The aim is to find the strain along [010] under uniaxial stress that gives GaInO3 (Cm) an effective hole mass of 1.837 mₑ, within 0.007 mₑ. This is worked out with a series of calculations using PBEsol in the unnamed plane-wave code. The choice is limited to the settings that can actually be calculated, namely -1, 0, +1 and +2 %.

The first run, at 0 %, gives 1.894 mₑ. That is too high, and a single run does not show which way to go, so the next run is at +1 %. It gives 1.911 mₑ. That step went the wrong way, so the next run is on the other side, at -1 %. It gives 1.839 mₑ. With this result inside the tolerance, the search is complete after three runs.

The following table gathers the runs from start to finish, in the order they were made.

| strain (%) | hole mass (mₑ) |
|---|---|
| 0 | 1.894 |
| 1 | 1.911 |
| -1 | 1.839 |